### Tuning the volume per atom of Ti2InAg (P4mm) by strain along [100] under uniaxial stress

Calculations with LDA in GPAW 26.7.0 are used to find the strain along [100] under uniaxial stress at which Ti2InAg (P4mm) attains a volume per atom of 17.043 Å³, to within 0.007 Å³. Runs can be carried out at -1, 0, +1 and +2 %, and at no other setting.

At +2 %, the initial run gives 16.903 Å³. The value from the first run, made at the end of the available range, is too low. The search accordingly moves to the settings that remain on one side, beginning with +1 %, which gives 16.917 Å³. Because the previous step fell short, the setting is advanced to 0 %. The result is 16.980 Å³. The last two runs, joined by a straight line, point to roughly −1.0 %. At −1 %, the closest setting that can be used, the result is 17.047 Å³. The target of 17.043 Å³ is thereby met within the tolerance, and the search ends after four runs.